Among 13 crystals of space group I4/m, we look for one with a minimum direct gap of 0.966 eV, within 0.080 eV. The minimum direct gap is calculated with LDA in VASP for one candidate after another.

We start from values of formation energy that were already calculated for every candidate:

```
candidate    formation energy (eV/atom)
Sr2HfTiO6                       −3.6996
Sr2HfPbO6                       −2.9458
Sr2ZrSnS2O4                     −2.4990
TaSn2BiO6                       −1.9339
ZnGa2SiO6                       −1.9214
ZrSnPb2S2O4                     −1.7211
TiSnPb2O6                       −2.2110
Ca2TaBiO6                       −2.8112
Ca2TaSbO6                       −2.8216
Sr2ZrHfS2O4                     −3.0365
TaPb2BiO6                       −2.0185
ZnAl2SiO6                       −2.3288
Sr2ZrHfO6                       −3.7620
```

We let earlier results for crystals of space group I4/m guide the choice. In those, a higher formation energy mostly came with a smaller minimum direct gap.

Starting with Sr2HfPbO6, we obtain 2.682 eV. The value lies above the target. Moving to a higher formation energy, we calculate ZrSnPb2S2O4, whose formation energy is −1.7211 eV/atom, and get 0.995 eV. This is the crystal we were looking for, and the search ends here after two runs.